At which strain along [100] under uniaxial stress does Ta2W3 (Fmmm) reach a mean nearest-neighbour distance of 2.7449 Å, within 0.0007 Å? This is answered with EAM calculations in LAMMPS 22 Jul 2025. Only the settings -2, -1, 0, +1 and +2 % are available for calculation.

Run 1 is at 0 % and gives 2.7509 Å. The last result was too high. The relevant physical fact is that stretching a crystal usually moves its atoms apart. Accordingly, -2 % was chosen next. This run gave 2.7436 Å.

The target lies between the results at -2 % and 0 %. The next run is at -1 %, between the two, and gives 2.7471 Å. Between -2 % and -1 % there is no further setting to try. The results for these two settings enclose the target of 2.7449 Å. Neither is close enough to it. The best available choice is -2 %, which gives 2.7436 Å. A linear estimate puts the target at about -1.6 %.

The table below summarizes the runs described above in their original sequence.

```
strain (%),mean nearest-neighbour distance (Å)
0,2.7509
-2,2.7436
-1,2.7471
```